This section describes how I searched 9 crystals that contain aluminium for a minimum direct gap of 1.366 eV (within 0.100 eV), computing the minimum direct gap for each candidate in turn with PW91 in Elk 10.4.9. Prior to these calculations, the crystal structures were relaxed with PBE. For all candidates, the mean atomic mass is known beforehand. The values are listed below.

| candidate | structure | mean atomic mass (u) |
|---|---|---|
| AlInP2 | P3m1 | 51 |
| AlInP2 | R3m | 51 |
| GaAlP2 | P3m1 | 40 |
| AlN | wurtzite | 20 |
| Al2GaP3 | P3m1 | 36 |
| AlN | rock salt | 20 |
| Al2GaAs2P | P3m1 | 51 |
| Al2GaSb3 | P3m1 | 81 |
| AlBP2 | P3m1 | 25 |

For crystals that contain aluminium, earlier calculations show that the minimum direct gap mostly falls as the mean atomic mass rises: a higher mean atomic mass usually comes with a smaller minimum direct gap. This guided my choice.

For the first candidate, Al2GaSb3, the calculation gives 0.338 eV.

Because this is too low, I picked AlInP2 (P3m1) next, with a lower mean atomic mass (51 u). The calculation yields 1.422 eV.

The search therefore ends here, with this crystal as the one sought.